We look for the pressure that gives Si2Ge (Cm) a lattice parameter b of 3.84 Å, within 0.01 Å, using Tersoff calculations in LAMMPS. You may choose from 0, 2, 4 and 6 GPa, and no other settings are possible.

At 0 GPa, the first run gives 3.89 Å.

So far the result is too high, and it is known that pressure usually shortens the lattice parameters. The search therefore continues with 4 GPa and obtains 3.84 Å.

That is close enough to 3.84 Å to lie within the tolerance, so the search stops after two runs.